## Ba2TiSnO6 (P4mm): density against biaxial strain in the (001) plane

The density of Ba2TiSnO6 (P4mm) should come to 6.26 g/cm³, within 0.01 g/cm³. Runs with PBE in VASP 6.6.1 search for the biaxial strain in the (001) plane that gives it. Calculations can be done at -2, -1, 0, +1 and +2 % and at no other settings.

Starting at 0 % gives 6.33 g/cm³.

Stretching a crystal usually lowers its density. With the current value too high, the next setting is +1 %, which yields 6.26 g/cm³. This meets the target of 6.26 g/cm³ within tolerance, and no further runs are needed.